## Setting the biaxial strain in the (001) plane to hit a target band gap for Cs2Pb2Br3Cl3 (P-4m2)

I looked for the biaxial strain in the (001) plane at which Cs2Pb2Br3Cl3 (P-4m2) has a band gap of 1.65 eV, within 0.01 eV. The runs used PBEsol in VASP 6.6.1. The calculations can only be done at -1, 0, +1 and +2 %, so those are the values to pick from.

At 0 %, the result was 1.60 eV.
That was below the target, and one run can't show the direction. A second run at +1 % gave 1.65 eV.
This lies within the tolerance of the target. The search took two runs.